For Si5SnC6 (P3m1), the aim is a density of 4.166 g/cm³ within 0.006 g/cm³. The pressure is varied, and each setting is calculated with r2SCAN in the unnamed code. The available settings for this search are 0, 1.5, 3, 4.5 and 6 GPa, so the answer has to be taken from these alone.

We begin at 6 GPa, which yields 4.194 g/cm³. With the value too high, the choice of the next setting follows from the fact that pressure raises the density. Accordingly, 4.5 GPa is tried next, and it yields 4.167 g/cm³. Since this matches the target of 4.166 g/cm³ within the tolerance, no further runs are needed.